A screen of crystals of three elements for a chosen bulk modulus

The task is to find, among 12 crystals of three elements, a crystal with a bulk modulus of 103 GPa, within 6 GPa. Each candidate is calculated in turn with PBE in CP2K 2026.2.

Earlier calculations give the volume per atom of each candidate, listed below.

| candidate | volume per atom (Å³) |
|---|---|
| TiSiC2 (R3m) | 11.803 |
| B2PN (R3m) | 8.872 |
| NiRuGe2 (P2_1) | 14.015 |
| SiSnPb (Cm) | 33.197 |
| Ca2PbBr6 (P-3m1) | 32.354 |
| Sc3AlC (Pm-3m) | 18.314 |
| Ti2GeO6 (C2) | 17.585 |
| Pd8PI (P-4) | 16.927 |
| YScN2 (P3m1) | 15.699 |
| SrHfSe3 (cubic perovskite) | 28.437 |
| ZnIn2Se4 (I-4) | 28.541 |
| Ta2NbGe6 (C222) | 16.586 |

We let earlier results for crystals of three elements guide the choice. In those, the ones with a larger volume per atom mostly have a lower bulk modulus.

1. The search begins with ZnIn2Se4, which gives 30 GPa.
2. That is too low, so the next candidate should have a smaller volume per atom: Sc3AlC, with 18.314 Å³. It gives 102 GPa.

That meets the target of 103 GPa, and this crystal is the one we were after.